This section identifies which of 10 crystals of two elements reaches a density of states near the Fermi level of 0.8 states/eV per atom to within 0.1 states/eV per atom. Each candidate is calculated in turn with LDA+SOC in GPAW 26.7.0. Structural relaxation had been carried out with PBE before the present calculations.

The mean atomic mass, known beforehand for all candidates, is given in the table below.

| candidate | mean atomic mass (u) |
|---|---|
| TaC (rock salt) | 96.5 |
| MoP (WC type) | 63.5 |
| Si3C (P-4m2) | 24.1 |
| HfW2 (cubic Laves) | 182.1 |
| TaCu (R-3m) | 122.2 |
| NbC (rock salt) | 52.5 |
| NbCu (R-3m) | 78.2 |
| ZrC (rock salt) | 51.6 |
| MoN (WC type) | 55.0 |
| WN (WC type) | 98.9 |

Earlier results for crystals of two elements show that those with a higher mean atomic mass mostly have a higher density of states near the Fermi level. This guides the choice of candidates. We start with Si3C, which gives 0.1 states/eV per atom. This is below the target, so a crystal with a higher mean atomic mass is next: TaCu, with 122.2 u. It gives 0.8 states/eV per atom. It is the crystal that was looked for, and the search ends here.